Which of 9 crystals that contain selenium has a band gap of 2.724 eV, within 0.100 eV? This is answered by calculating the band gap of one candidate at a time, with PBEsol in the unnamed plane-wave code. For each candidate, the formation energy is already known from previous calculations. These values are listed below.

```
candidate    structure  formation energy (eV/atom)
MnInAsSe           R3m                       -0.16
Zn4Te3Se            Pm                       -0.45
Ta2NbPSe10        Pmm2                       -0.20
SnSeO4            Pnma                       -0.92
Hg5Se4S            R3m                       -0.20
TaNbTe5Se3          P1                       -0.41
Pb8Te4Se3S        R-3m                       -0.45
Mg3ZnTe2Se2         C2                       -0.88
Na3TaSe3S          R3m                       -0.94
```

Within crystals that contain selenium, previous results show an opposite trend between the two properties: as the formation energy increases, the band gap mostly decreases. The next candidate is chosen with this in mind.

For the first candidate, Zn4Te3Se, the calculation gives 0.807 eV. That is below the target. The next candidate therefore has a lower formation energy: Na3TaSe3S, at -0.94 eV/atom, which gives 2.787 eV. This crystal meets the target of 2.724 eV, which ends the search.